Using UPET 0.3.1 with PET-OMat-S, the elastic constant C33 is calculated for one candidate at a time, to find which of 10 crystals of space group P-62m has a value of 178.9 GPa, within 6.0 GPa. Earlier calculations give the volume per atom for every candidate, as shown in the following table.

| candidate | volume per atom (Å³) |
|---|---|
| Mn3Co3AsP2 | 11.912 |
| CrFePt2P2 | 14.116 |
| Sc3Te3N | 24.597 |
| Tl5AgSe3 | 32.663 |
| TiTaSi | 15.812 |
| CoRhAs | 13.959 |
| Hf6Ga2Mo | 20.251 |
| Li6Si2B | 13.115 |
| NbMoSi | 15.592 |
| YZnSi | 19.290 |

Among crystals of space group P-62m, the elastic constant C33 has mostly been found to decrease as the volume per atom becomes larger in earlier results, so this helped decide which candidate to try next.

The first calculation is for CrFePt2P2 and gives 144.5 GPa. This is too low, so the next candidate has a smaller volume per atom: Mn3Co3AsP2, with 11.912 Å³. It gives 263.6 GPa. A linear estimate points to a volume per atom of about 13.479 Å³. Among the remaining crystals, Li6Si2B is closest (13.115 Å³). For it, 199.3 GPa is found. The value is too high. The next choice is therefore CoRhAs, which has a larger volume per atom of 13.959 Å³, and its result is 187.1 GPa. Taking the results so far together with the rule that guided the search, the crystal we were looking for should have a volume per atom between 13.959 Å³ and 14.116 Å³. None of the remaining candidates falls in that range, so the search ends here without a match. The closest result was that of CoRhAs, at 187.1 GPa.